Finding the thickness of a film with (110) faces at which CsRbSnBr6 (F-43m) reaches a target minimum direct gap

We want to know at which thickness of a film with (110) faces the minimum direct gap of CsRbSnBr6 (F-43m) comes to 1.978 eV, allowing 0.020 eV either way. PBE calculations in GPAW will tell us. In this exercise, calculations are limited to 3.9, 7.9, 11.8 and 15.7 Å.

At 7.9 Å, the first calculation gives 1.717 eV. The result is too low, but a single run cannot tell us which way to move. A second run at 11.8 Å gives 1.519 eV. This step took us further from the target, so we go to the other side, to 3.9 Å, and get 1.982 eV. This is within the tolerance, so the search ends here.